Selecting from crystals that contain iron by transverse speed of sound

To find a crystal among 11 crystals that contain iron with a transverse speed of sound of 2.560 km/s, within 0.040 km/s, the candidates were calculated one by one with MACE-MPA-0, using MACE 0.3.16. Values of the volume per atom for all candidates came from earlier calculations and are shown below.

```
candidate,volume per atom (Å³)
La2AlFeO6 (Fm-3m),11.624
FeCoNi6 (P4/mmm),11.072
MnFeCo2Ni4 (P-4m2),11.339
FeNiPdPt (Pmmm),13.702
FeCoPt2 (I-4m2),13.828
ScHf5FeSb2 (Amm2),20.717
Mn2Fe3 (Fmmm),11.184
Fe2TeSeS2 (Pm),15.968
MnFe7Ni5Ir (P4mm),11.667
MnFePd5Pt (Pmmm),15.071
Mn2FeCo3Ni6 (Pmm2),11.346
```

Among crystals that contain iron, earlier results had shown that a larger volume per atom was mostly accompanied by a lower transverse speed of sound. I used this to choose the next candidate.

The search began with Mn2FeCo3Ni6, which gave 3.378 km/s. This was too high, so a crystal with a larger volume per atom was tried next: MnFePd5Pt, with a volume per atom of 15.071 Å³. It gave 2.494 km/s. A linear estimate from the last two results put the target near a volume per atom of 14.793 Å³. The closest remaining candidate was FeCoPt2 (13.828 Å³), which gave 2.394 km/s. Contrary to the rule of thumb, FeCoPt2 moved the result away from the target. The volume per atom evidently did not decide the outcome on its own, and the search went on. To bring the value up, the search moved to a smaller volume per atom: FeNiPdPt, with 13.702 Å³, gave 2.570 km/s. This crystal met the target within the tolerance, which concluded the search after four runs.